**Screening films that contain aluminium for a given ionisation energy**

I search 9 films that contain aluminium for an ionisation energy of 5.9 eV ± 0.1 eV, calculating one candidate after another with PBE in GPAW 26.7.0. The table below lists the band gap of every candidate, taken from earlier calculations.

```
candidate         crystal structure                    film  band gap (eV)
AlGaSbP(11-20)                    –  8 Å, Sb at the surface           1.22
Al5P4N(100)                    Imm2                   3.7 Å           2.14
Sc2AlIn2N5(010)                Imm2                   4.6 Å           0.89
InAlN2(110)                   I-42d                   6.7 Å           0.92
Al2SbP(11-20)                   R3m                  16.6 Å           0.51
Al2InP2N(11-20)                P3m1                   7.5 Å           1.16
CaAl2GaAs(11-20)               P3m1                   4.2 Å           0.65
GaAlSb2(010)                     Cm                   4.4 Å           1.18
AlBAs2(11-20)                   R3m                   3.7 Å           1.48
```

Earlier results for films that contain aluminium show that those with a larger band gap mostly have a higher ionisation energy. I use this to guide the choice.

The first candidate is Al2SbP(11-20), and its ionisation energy comes out as 4.7 eV. The result is below the target. Next is AlBAs2(11-20), whose band gap is larger at 1.48 eV. It gives 5.5 eV. A straight line through the last two results puts the target at a band gap of about 1.97 eV. Of those left, Al5P4N(100) comes nearest (2.14 eV), and it gives 5.9 eV. That puts it within the tolerance of the target, so this is the crystal sought, found after three runs.